This section determines, by calculation with PET-OMat-S in UPET 0.3.1, the pressure that gives Ba2SrO3 (Cmcm) a density of 5.992 g/cm³ to within 0.020 g/cm³. At settings other than 0, 1.5, 3, 4.5 and 6 GPa, no runs could be done.

The first run, at 3 GPa, gives 5.878 g/cm³. The current result is too low, and pressure raises the density. This fixes the side on which the next setting is chosen. At 6 GPa the calculation gives 6.079 g/cm³. By a linear estimate based on the last two runs, the target lies at about 4.7 GPa. The next run is therefore at 4.5 GPa, with the result 5.981 g/cm³. This lies within the tolerance, and the search ends after three runs.